Calculations with PBE in VASP are used to identify which of 10 crystals of space group P2_1/c reaches a Debye temperature of 586.4 K, within 10.0 K. The candidates are treated one at a time. Previous calculations have established the mean nearest-neighbour distance of all the candidates, which are summarised in the table below.

```
candidate  mean nearest-neighbour distance (Å)
HfGeO4                                   1.943
HgSb4                                    2.840
ZrGeO4                                   1.947
RuAs4                                    2.455
FeTeS                                    2.395
GeS2O6                                   1.605
TaPO                                     2.181
Mg3N2O8                                  1.533
WMoC                                     2.109
HfO2                                     2.080
```

The choice of candidates is guided by a trend seen in earlier results for crystals of space group P2_1/c, in which a larger mean nearest-neighbour distance is mostly accompanied by a lower Debye temperature. The first calculation, for GeS2O6, yields 422.4 K. Since the value is too low, the next candidate should have a smaller mean nearest-neighbour distance. Mg3N2O8, with 1.533 Å, gives 589.8 K. This crystal is therefore the one sought, and the search ends here.